At which pressure does the density of Si3N4 (P6_3/m) come to 3.21 g/cm³, within 0.01 g/cm³? I tried to answer this with PBEsol calculations in VASP 6.6.1. The settings available to me were limited to 0, 2.5, 5 and 7.5 GPa.

My first run, at 5 GPa, gives 3.24 g/cm³. So far the value was too high. It is well established that pressure raises the density, so the next setting to try was 2.5 GPa, and it gave 3.21 g/cm³. So 2.5 GPa does it, giving 3.21 g/cm³. The search needed two runs.